## How to tune the volume per atom of Al2Au (antifluorite) through the pressure

For Al2Au (antifluorite), we want to find the pressure at which the volume per atom comes to 16.9 Å³, within 0.1 Å³. We answer this with calculations using PBEsol in GPAW 26.7.0. To answer this, we work with a short list of settings: 0, 5, 10 and 20 GPa. No other settings can be used for the runs.

We begin at 0 GPa. This first run gives 18.1 Å³. Let us use what we know from physics. The current value is too high, and pressure lowers the volume per atom. That points us toward 10 GPa, and the calculation gives 16.8 Å³.

This is close enough to the target of 16.9 Å³, so the search ends after two runs. Interpolation between the calculated points puts the exact value of 16.9 Å³ at about 9.23 GPa.